Setting the volume per atom of AlGa7As8 (Cm) through the biaxial strain in the (100) plane

The biaxial strain in the (100) plane is sought at which the volume per atom of AlGa7As8 (Cm) reaches 24.13 Å³, within 0.07 Å³. This is answered by calculations with GFN1-xTB in tblite. The runs are limited to -2, -1, 0, +1 and +2 %.

A first run at −1 % gives 23.43 Å³.

0 % is chosen next. The reason is that the current value is too low and stretching a crystal usually gives it more volume. The run at 0 % gives 23.78 Å³.

A straight line through the last two results points to about +1.0 %. The closest available setting, +1 %, gives 24.09 Å³.

With this, the tolerance is met after three runs. No further runs are made.